## Tuning the lattice parameter a of InTlSe2 (I4/mcm) by pressure

This search looks for the pressure at which InTlSe2 (I4/mcm) has a lattice parameter a of 7.735 Å, within 0.020 Å. Each run uses PBEsol in VASP. Runs are available only at 0, 1.5, 3, 4.5 and 6 GPa.

The first run, at 0 GPa, gives 7.988 Å. The last result was too high. The next setting was chosen on the side indicated by a known effect. That effect is that pressure usually shortens the lattice parameters. With 1.5 GPa, the value is 7.843 Å. A straight line through the last two runs reaches the target at about 2.6 GPa. The nearest available setting is 3 GPa. It gives 7.730 Å. No further runs are needed. The tolerance is met.

Each run described above appears in the table below. The order is the order of computation.

```json
[
  {"pressure (GPa)": 0, "a (Å)": 7.988},
  {"pressure (GPa)": 1.5, "a (Å)": 7.843},
  {"pressure (GPa)": 3, "a (Å)": 7.730}
]
```